The biaxial strain in the (001) plane needed for a chosen band gap in HfCl4 (P2/c)

Target: a band gap of 3.906 eV for HfCl4 (P2/c), with a tolerance of 0.005 eV. We vary the biaxial strain in the (001) plane and calculate each case with rev-vdW-DF2 in Quantum ESPRESSO. The settings we can actually compute are -2, -1, 0, +1 and +2 %, and no others.

We start at -2 % and get 3.801 eV. The first run used a setting at the end of the range. Its result was too low. Only settings on one side remain. The next run uses -1 %. It gives 3.828 eV.

A straight line through the last two runs reaches the target at about +1.9 %. The nearest available setting is +2 %, and it gives 3.907 eV. That is inside the tolerance. No further runs are needed.